## Ca3HfTiO7 (I4mm): finding the pressure that gives the wanted band gap

Using r2SCAN in VASP, I searched for the pressure at which Ca3HfTiO7 (I4mm) has a band gap of 2.374 eV, within 0.010 eV. As for the grid, it covers 0, 4, 8, 12 and 16 GPa and nothing in between, since no other settings could be run.

A first run at 8 GPa yields 2.283 eV. Since the value is too low and a single point gives no direction, I tried 12 GPa next, which gives 2.328 eV. From a linear estimate through the last two runs, the target should be near 16.1 GPa. The closest available setting, 16 GPa, gives 2.369 eV. With that, the target is met within tolerance and no further runs are needed.